**Finding the biaxial strain in the (0001) plane at which MgCdSn2O6 (R3) reaches a target minimum direct gap**

We want the biaxial strain in the (0001) plane at which MgCdSn2O6 (R3) has a minimum direct gap of 1.613 eV, give or take 0.020 eV. To find it we run PBEsol calculations with Quantum ESPRESSO 7.5. What we have to work with is a fixed set of settings, namely -2, -1, 0, +1 and +2 %.

We start at 0 %, which gives 1.814 eV. That's above the target. Since one run can't tell us the direction, we add a run at +1 %, which gives 1.722 eV. A straight line through the last two runs reaches the target at about +2.2 %. The nearest setting we can use is +2 %, and it gives 1.615 eV. That result is within the tolerance, and the search ends.